The question now is at which strain along [0001] under uniaxial stress the minimum optical phonon frequency of TaNbC2 (R-3m) reaches 103 cm⁻¹, to within 1 cm⁻¹. I answer it with PBEsol calculations in the unnamed plane-wave code. For this question I work with the settings 0, +0.75, +1.5 and +2.25 % only, because those are the ones at which a run can be done.

Starting at 0 %, I find 107 cm⁻¹.

My first run used a setting at one end of the range, and the value came out too high. That leaves settings on one side only, so I try +0.75 % next, which gives 103 cm⁻¹. The result lies within the tolerance of the target, so I am done after two runs.